**Screening of crystals that contain hydrogen by minimum direct gap**

Target: minimum direct gap of 1.443 eV, within 0.200 eV, among 11 crystals that contain hydrogen. Method PBEsol, program GPAW, one candidate per run. The crystal structures had been relaxed beforehand with r2SCAN. The candidates are listed with their known mean atomic masses:

| candidate | mean atomic mass (u) |
|---|---|
| InHO2 (Pmn2_1) | 36.96 |
| CaHF (P4/nmm) | 20.03 |
| MgHF (P4/nmm) | 14.77 |
| CdH2 (rutile) | 38.14 |
| NaHSO4 (P2_1/c) | 17.15 |
| ZnBe2H6 (C222) | 9.94 |
| SrHF (P4/nmm) | 35.88 |
| SnP2H5CI3 (Amm2) | 48.20 |
| ZnH2 (rutile) | 22.47 |
| BaAsH (R3m) | 71.09 |
| CaH2 (rutile) | 14.03 |

In earlier results for crystals that contain hydrogen, the minimum direct gap is mostly smaller where the mean atomic mass is higher. This was taken as a guide for the search among crystals that contain hydrogen.

1. The search begins with NaHSO4, which gives 5.863 eV.
2. This is too high, so a crystal with a higher mean atomic mass is taken next: BaAsH, with 71.09 u. It gives 1.041 eV.
3. Below target, hence a candidate with a lower mean atomic mass: SnP2H5CI3 (mean atomic mass 48.20 u) gives 1.321 eV.

This result meets the target of 1.443 eV, so the crystal sought has been found, after three runs.